The aim is to find which of 10 crystals that contain oxygen has a band gap of 3.8 eV, within 0.1 eV. The band gap is calculated for one candidate at a time, with MS0 in VASP. Each crystal structure had first been relaxed using HSE06. The candidates and their known mean atomic masses are listed below.

```
candidate   structure  mean atomic mass (u)
K2Ge2Pb2O7        P-3                    58
GeO2            I-42d                    35
Ba2LaRuO6         P-1                    61
Li8ZrSnO8        Amm2                    22
AlWO4            C2/m                    46
SiO2            I-42d                    20
Li8SiSnO8        Amm2                    18
ZrGe2O6         P-31m                    37
ScHfTaO6       P4_2nm                    56
Li8SnPbO8        Amm2                    28
```

Within crystals that contain oxygen, earlier results show a trend. Those whose mean atomic mass is higher mostly have a band gap that is smaller. This trend guides which candidate is taken next.

The first calculation is for Ba2LaRuO6. It yields a band gap of 0.9 eV.

A result that is too low calls for a lower mean atomic mass. The candidate Li8SnPbO8 has 28 u. It yields 2.5 eV.

Since the result is too low, Li8SiSnO8 is chosen next for its lower mean atomic mass of 18 u. It yields 4.0 eV.

A straight line through the last two points indicates a mean atomic mass of about 19 u, and SiO2, whose mean atomic mass of 20 u is the nearest among the rest, returns 6.4 eV.

Contrary to expectation, SiO2 lies further from the target. This shows that the mean atomic mass alone does not decide the outcome. Since the result is too high, Li8ZrSnO8 is chosen next for its higher mean atomic mass of 22 u. It yields 3.8 eV.

This crystal is therefore the one that was sought.